Search among 12 crystals that contain silver for a minimum direct gap of 2.51 eV, tolerance 0.07 eV. Method: RPBE in GPAW, one candidate per run. The crystal structures were relaxed beforehand with PBEsol. Candidates and their known mean atomic mass:

| candidate | mean atomic mass (u) |
|---|---|
| Cs2InAgCl6 (Fm-3m) | 70 |
| Al5InAg6O12 (P-31m) | 45 |
| ScZr2AgO6 (I-42m) | 43 |
| CdAgPO4 (Cmcm) | 45 |
| CaLiAgS2 (I-4m2) | 44 |
| NaTaNbAgO6 (R3) | 50 |
| RhAgO2 (R-3m) | 61 |
| AgCl (wurtzite) | 72 |
| LiBeAgS2 (I-4m2) | 38 |
| Ga2CuAgSe4 (I-4) | 78 |
| Ag2BrCl (Amm2) | 83 |
| ScAgS2 (R3m) | 54 |

The choice follows a trend seen in earlier results. For crystals that contain silver, those with a higher mean atomic mass mostly have a smaller minimum direct gap. The first run is on ScZr2AgO6. It gives 2.23 eV. The result is below target. We move to a lower mean atomic mass and pick LiBeAgS2 (38 u). Result: 2.54 eV. That matches the target of 2.51 eV. This is the crystal sought.